A screen of crystals of space group P-31m by density

The question here is which of 9 crystals of space group P-31m reaches a density of 2.9 g/cm³, give or take 0.1 g/cm³. We calculated the density one candidate at a time, using PBE+D3(BJ) in VASP 6.6.1.

Here is the mean atomic mass of each candidate, which is known before the search starts.

| candidate | mean atomic mass (u) |
|---|---|
| SbI3 | 126 |
| ZrCl3 | 49 |
| CoRuBr6 | 80 |
| ScI3 | 106 |
| SnCl3 | 56 |
| ZrHfCl6 | 60 |
| HfCl3 | 71 |
| MgCd2Cl6 | 51 |
| TiCl3 | 39 |

Our choice was guided by earlier results for crystals of space group P-31m, where those with a higher mean atomic mass mostly also have a higher density.

1. First we calculated MgCd2Cl6: 3.5 g/cm³.
2. This is higher than we want, so we went to TiCl3, whose mean atomic mass of 39 u is lower. We get 2.9 g/cm³.

Since this is within the tolerance of the target, we can stop here.